Here we search for the biaxial strain in its plane that gives NbWSe2S2 (single layer) a mean nearest-neighbour distance of 2.448 Å, within 0.001 Å. Each run is a calculation with GFN1-xTB in tblite. One practical point before we go on: calculations can be done only at -1.6, -0.8, 0, +0.8 and +1.6 %.

For a start, we try 0 %, which gives 2.440 Å. So far the value is too low. Here some physics helps: stretching a crystal usually moves its atoms apart. Following that, we try +0.8 % and get 2.444 Å.

If we draw a straight line through the last two results, it hits the target at about +1.60 %. We run the nearest available setting, +1.6 %, and get 2.448 Å. This falls within the tolerance, so the search is finished.